## Finding the strain along [100] under uniaxial stress that gives Li2ZnSeO (P4/mmm) a chosen mean nearest-neighbour distance

The aim is to set the strain along [100] under uniaxial stress so that Li2ZnSeO (P4/mmm) reaches a mean nearest-neighbour distance of 2.1530 Å, to within 0.0009 Å. Calculations with PBE in VASP 6.6.1 are used for this. Bear in mind that the runs are limited to -1.2, 0, +1.2 and +2.4 %.

A first calculation at 0 % gives 2.1629 Å. The current value is too high. It is known that stretching a crystal usually moves its atoms apart. This points towards -1.2 %, which gives 2.1529 Å. This is within the tolerance, so the search ends.